The Young's modulus of crystals that contain antimony and the choice of a crystal

Among 11 crystals that contain antimony, we look for one whose Young's modulus is 22 GPa, to within 3 GPa. Each candidate is calculated in turn with SevenNet-l3i5+D3(BJ), using SevenNet 0.13.0. The following table gives, for each candidate, the volume per atom obtained in earlier calculations.

```
candidate,structure,volume per atom (Å³)
Mg2SbI,R3m,33.25
BiSbSe3,R3m,27.01
Al2GaInSbAs3,Cm,25.94
BiSbS3,R3m,24.00
Y3SbO6,R3,14.82
SbAsTe2S,C2/m,26.54
BiSbTe3,R3m,32.46
AlGa2InSbAs3,Cm,25.90
Li2SbOF5,P3_1,10.95
Sc3SbO6,R3,12.45
GaIn5Sb5As,Cm,32.84
```

Among crystals that contain antimony, a larger volume per atom has mostly gone together with a lower Young's modulus in earlier results, and the search makes use of this.

We begin with AlGa2InSbAs3 and obtain 63 GPa. To bring the value down, we move to a larger volume per atom and take Mg2SbI, at 33.25 Å³. The calculation gives 23 GPa. The result meets the target of 22 GPa within the tolerance, and this crystal is the one sought.